The target is a density of 5.7 g/cm³ for Zn6SeS5 (P-4m2), within 0.1 g/cm³. The setting to vary is the share of S replaced by Te. Each run uses PBEsol in the unnamed code. The search is limited to the settings 0, 40, 60, 80 and 100 %.

First run: at 80 %, the value is 5.5 g/cm³. The value is too low. With one run, the direction is unclear. We add a run at 60 %, with result 5.3 g/cm³. Draw a straight line through the last two points. It meets the target near 100 %. At 100 %, the closest setting, we get 5.7 g/cm³. This is close enough. The search is complete after three runs.